At which biaxial strain in the plane normal to [111] does the shortest interatomic distance of CuI (zinc blende) come to 2.603 Å, within 0.001 Å? We answer this with r2SCAN calculations in the unnamed plane-wave code. The available settings are limited to -2.5, -2.08, -1.67, -1.25, -0.83, -0.42 and 0 %.

The first result, at 0 %, is 2.608 Å.

So far the result is too high, and stretching a crystal usually moves its atoms apart. The search therefore moves to -1.25 %, giving 2.595 Å.

A straight line through the last two results meets the target at about -0.48 %, so we run at the nearest available setting, -0.42 %, and get 2.603 Å.

That lies within tolerance of the target of 2.603 Å. The search ends after three runs.

The runs described above are collected below in the order they were carried out.

```json
[
  {"strain (%)": 0, "shortest distance (Å)": 2.608},
  {"strain (%)": -1.25, "shortest distance (Å)": 2.595},
  {"strain (%)": -0.42, "shortest distance (Å)": 2.603}
]
```